### Finding a set maximum zone-centre phonon frequency without LO shift among crystals with the zinc-blende structure

Target: a maximum zone-centre phonon frequency without LO shift of 796 cm⁻¹, within 20 cm⁻¹. Candidates: 11 crystals with the zinc-blende structure. Each is calculated in turn with PET-OMat-S in UPET. Earlier calculations give the bulk modulus of each candidate:

| candidate | bulk modulus (GPa) |
|---|---|
| MgTe | 30 |
| GaBi | 36 |
| BAs | 128 |
| GeSn | 43 |
| SiC | 211 |
| ZrC | 134 |
| SiSn | 52 |
| ZnTe | 41 |
| HgS | 47 |
| BP | 151 |
| CoN | 240 |

In earlier data on crystals with the zinc-blende structure, candidates whose bulk modulus is higher mostly also have a maximum zone-centre phonon frequency without LO shift that is higher. The next pick relies on this. The search starts with SiSn. The result is 337 cm⁻¹. Too low, so the search moves to a higher bulk modulus. SiC has 211 GPa and gives 777 cm⁻¹. This crystal meets the target. Done.